Sought: the thickness of a film with (100) faces that brings the mean nearest-neighbour distance of GeO2 (rutile) to 1.8600 Å, within 0.0008 Å. Each run uses PBEsol in Quantum ESPRESSO. Only the settings 6.6, 8.9, 11.1 and 13.3 Å are available for calculation, and no values in between can be run.

The first run, at 13.3 Å, gives 1.8643 Å. The search began at the limit of the available settings, and the result there was too high. With only one direction left open, the next run took 8.9 Å and returned 1.8545 Å. The results at 8.9 Å and 13.3 Å bracket the target. A run at 11.1 Å gives 1.8605 Å. Since the result is within the tolerance, the search ends.

For reference, the runs described so far are listed below in the order of their execution.

```
thickness (Å)  mean nearest-neighbour distance (Å)
13.3                                        1.8643
8.9                                         1.8545
11.1                                        1.8605
```